## The density of BN (zinc blende) as a function of share of B replaced by Al

The aim was to find the share of B replaced by Al at which BN (zinc blende) has a density of 3.19 g/cm³, to within 0.01 g/cm³, using PW91 calculations in Quantum ESPRESSO 7.5. The available runs are restricted to 0, 25, 50, 75 and 100 %, and intermediate settings were not computed.

We started at 50 %, which gives 3.33 g/cm³. The value is above the target, but a single run gives no direction, so we tried 25 % next and obtained 3.39 g/cm³. Moving the wrong way, the result called for a run on the other side, at 75 %, which yields 3.27 g/cm³. The change was in the right direction but too small, and the next run, at 100 %, goes further. It gives 3.19 g/cm³. That is close enough to the target, 3.19 g/cm³, and the search stops here after four runs.